The target is a Fermi velocity of 1.505 ×10⁵ m/s for Ni3Ge (Cu3Au type), within 0.008 ×10⁵ m/s. The setting to vary is the biaxial strain in the (111) plane. Each run uses LDA in SIESTA. The available settings are -4.5, -3, -1.5 and 0 %, and no others.

Start at 0 %. The result is 1.488 ×10⁵ m/s.

The first run sat at an end of the range. Its value was too low. So only the settings on one side are left. We try -1.5 % next and get 1.528 ×10⁵ m/s. Settings -1.5 % and 0 % are neighbours. The target 1.505 ×10⁵ m/s lies between their results. Neither result is close enough. 0 % comes closest, with 1.488 ×10⁵ m/s. On a straight line between the two, the target is reached at about -0.6 %.